Calculations with PBEsol in SIESTA serve to find the thickness of a film with (11-20) faces at which the density of states near the Fermi level of CoPtO2 (R-3m) equals 0.68 states/eV per atom within 0.02 states/eV per atom. Calculations are available only at 4.2, 5.6, 7 and 8.4 Å.

A first calculation at 4.2 Å gives 0.94 states/eV per atom. The first run, at the extreme end of the available settings, gives a value above the target, so only the settings on one side remain. The next is 5.6 Å, which gives 0.69 states/eV per atom. The result meets the target of 0.68 states/eV per atom within the tolerance, so the search stops here.